We search for the biaxial strain in the (001) plane that brings the minimum direct gap of ZrTiPb2O6 (P4mm) to 2.08 eV, allowing 0.01 eV, using optB88-vdW in CP2K 2026.2. We can run the calculation at 0, +0.5, +1 and +1.5 %, but not at any other setting.

A first run at +0.5 % yields 2.02 eV. Too low, but a single run does not tell us the direction. At +1.5 % the result is 1.92 eV. A linear estimate from the last two runs puts the target near -0.10 %. We run at 0 %, the closest available setting, and obtain 2.08 eV. With this, the target is met and the search is complete.